Screening films with (11-20) faces that contain arsenic by electron affinity

Among 14 films with (11-20) faces that contain arsenic, one with an electron affinity of 4.8 eV, within 0.1 eV, is sought. Each candidate gets a separate LDA calculation in GPAW.

The band gap of every candidate is known from earlier calculations:

\begin{tabular}{lrrr}
\hline
candidate & crystal structure & film & band gap (eV) \\
\hline
Sn2AsI(11-20) & R-3m & 4.2 Å & 0.725 \\
Ga2InSbAs2(11-20) & P3m1 & 8.4 Å & 0.830 \\
AlAs(11-20) & wurtzite & 18.0 Å & 1.411 \\
InAs(11-20) & wurtzite & 8.5 Å & 1.057 \\
Zn2AsBr(11-20) & R3m & 4.1 Å & 2.318 \\
AlInSbAs(11-20) & P3m1 & 8.5 Å & 0.990 \\
AlInAsP(11-20) & R3m & 4.1 Å & 1.751 \\
AlBAs2(11-20) & R3m & 9.1 Å & 0.349 \\
Al2BiAs(11-20) & R3m & 4.2 Å & 1.517 \\
CaBe2As2(11-20) & P-3m1 & 7.6 Å & 1.261 \\
GaBSbAs(11-20) & R3m & 3.8 Å & 1.073 \\
GaInBiAs(11-20) & P3m1 & 8.7 Å & 0.694 \\
Al2SbAs(11-20) & R3m & 10.4 Å & 0.468 \\
GaAlAs2(11-20) & R3m & 8.0 Å & 0.984 \\
\hline
\end{tabular}

In earlier results for films with (11-20) faces that contain arsenic, those with a larger band gap mostly have a smaller electron affinity. The choice of candidate follows this trend.

Candidate one is GaInBiAs(11-20), at 4.1 eV. Too low, so the search moves to a smaller band gap and takes AlBAs2(11-20) (0.349 eV), which yields 4.7 eV. This crystal fits the target, and no further candidates are needed.